We want a mean nearest-neighbour distance of 2.1991 Å for SrSnO3 (cubic perovskite), within 0.0020 Å. The setting to change is the pressure. All runs are PBEsol calculations in SIESTA 5.4.2. The choice is limited to 0, 2.5, 5 and 10 GPa. A run at a setting in between is not possible.

The first setting is 5 GPa. It gives 2.1896 Å. So far the result is too low. Because pressure usually brings the atoms closer together, the next setting is 0 GPa. It gives 2.2118 Å. We draw a straight line through the last two results. It meets the target near 2.9 GPa. We run at 2.5 GPa, the closest setting, and get 2.2002 Å. It is within the tolerance. So three runs were enough to reach the target.